The search covers 11 films that contain antimony for an electron affinity of 3.67 eV, within 0.05 eV. Each candidate is run separately with PBEsol in VASP. The mean nearest-neighbour distance of every candidate is known from earlier calculations and listed below.

```
candidate	crystal structure	film	mean nearest-neighbour distance (Å)
Al2SbAs(11-20)	R3m	10.5 Å	2.501
SrZn2Sb2(11-20)	P-3m1	4.5 Å	2.756
GaIn2SbAs2(010)	Imm2	19.3 Å	2.550
Na3Sb(10-11)	P6_3/mmc	8.3 Å	3.126
AlGa2Sb2As(11-20)	P3m1	4.2 Å	2.512
Na2Mg2SbAs(110)	Pmma	6.7 Å	2.776
BiSbTe4(010)	C2/m	4.6 Å	2.811
ZnSiSbAs(11-20)	R3m	4.1 Å	2.368
SrCuSb(11-20)	P6_3/mmc	6.7 Å	2.739
B5SbAs4(11-20)	R3m	3.4 Å	1.996
AlGa2SbAs2(100)	I-4m2	4.1 Å	2.440
```

Since a larger mean nearest-neighbour distance has mostly meant a smaller electron affinity for films that contain antimony in earlier results, the next candidate is picked by its mean nearest-neighbour distance. Starting with GaIn2SbAs2(010), the calculated electron affinity is 4.24 eV. This is too high. The next candidate should have a larger mean nearest-neighbour distance. BiSbTe4(010), at 2.811 Å, gives 3.62 eV. With this result the search has found its crystal, after two runs.